Goal: which of 12 films that contain niobium has a density of states near the Fermi level of 0.43 states/eV per atom, within 0.03 states/eV per atom? Density of states near the Fermi level calculated one candidate at a time, with PBE in VASP. The table lists the mean nearest-neighbour distance for each candidate. These values come from earlier calculations.

```
candidate,crystal structure,film,mean nearest-neighbour distance (Å)
Ti2NbN3(001),Immm,9.2 Å,2.082
Nb2Co3Ir3(111),–,"9 Å, Co at the surface",2.553
Ti2Nb(111),–,"14 Å, Nb at the surface",2.872
NbNi3(100),Pmmn,6.4 Å,2.511
Nb2CS(010),Imm2,6.4 Å,2.190
Ta4Nb2C3(10-10),–,"8 Å, Nb at the surface",2.152
ZrNbN2(11-20),P-6m2,7.7 Å,2.129
TiNbO4(010),Cmmm,10.2 Å,1.949
NbPS(001),Immm,18.0 Å,2.466
TaNbTeC(100),Imm2,4.8 Å,2.260
NbW4(0001),R-3m,4.6 Å,2.506
NbRu3(111),Cu3Au type,4.5 Å,2.575
```

Among films that contain niobium, earlier results link a larger mean nearest-neighbour distance to a higher density of states near the Fermi level in most cases. The choice follows this.

First calculation, Ti2Nb(111): 1.67 states/eV per atom. The value is too high. With a smaller mean nearest-neighbour distance of 2.082 Å, Ti2NbN3(001) is next and gives 0.43 states/eV per atom. This crystal is the one we wanted. Search done after two runs.